Substitution energy of silicon-doped crystals: search for a set value

Of 9 silicon-doped crystals, one with a substitution energy of 0.573 eV, within 0.090 eV, is sought. Each candidate is calculated in turn with PBE in VASP. Change in volume per atom of the candidates, from earlier calculations:

| candidate | crystal structure | defect | change in volume (%) |
|---|---|---|---|
| Al3Pd4Ge | R3 | Si-doped, cell of 32 atoms | -0.676 |
| AlN | wurtzite | Si-doped, cell of 36 atoms | 4.943 |
| ZrAs | P6_3/mmc | Si-doped, cell of 32 atoms | -0.059 |
| Al2GaP3 | P3m1 | Si-doped, cell of 24 atoms | -1.081 |
| SnAs | rock salt | Si-doped, cell of 32 atoms | -0.612 |
| AlBAs2 | R3m | Si-doped, cell of 28 atoms | 3.342 |
| Cu3AsS4 | Pmn2_1 | Si-doped, cell of 32 atoms | -1.169 |
| AlGaAg2O4 | P-3m1 | Si-doped, cell of 32 atoms | 0.388 |
| BP | wurtzite | Si-doped, cell of 36 atoms | 0.322 |

Among silicon-doped crystals, a larger change in volume per atom has mostly gone with a higher substitution energy in earlier results. The choice of candidate follows this trend.

Starting with Si-doped AlN, the substitution energy comes out as 8.150 eV.

The result exceeds the target. Next: Si-doped Al2GaP3, whose change in volume per atom is smaller (-1.081 %). Result: 1.756 eV.

Too high. Next candidate, smaller in change in volume per atom: Si-doped Cu3AsS4 (-1.169 %), with -1.931 eV.

No crystal found. The change in volume per atom sought lies between -1.169 % and -1.081 %, as follows from the results so far and the rule guiding the search. None of the remaining untried candidates has a change in volume per atom there. Closest value: 1.756 eV, for Si-doped Al2GaP3.